### Finding the thickness of a film with (110) faces that gives Ga2GeS (I-42d) a chosen mean nearest-neighbour distance

The target is a mean nearest-neighbour distance of 2.399 Å for Ga2GeS (I-42d), with a tolerance of 0.002 Å. Runs with r2SCAN in GPAW are made at different values of the thickness of a film with (110) faces until it is met. Runs can be carried out at 4, 7.9, 11.9 and 15.8 Å, and at no other setting.

Starting at 11.9 Å, the calculation returns 2.407 Å. The target lies below this value. A second run at 4 Å is needed to see which way the value moves. It returns 2.367 Å.

The target lies between the results at 4 Å and 11.9 Å. The next run is therefore at 7.9 Å, between the two. It gives 2.400 Å. This meets the target of 2.399 Å within the tolerance. Three runs were needed in total.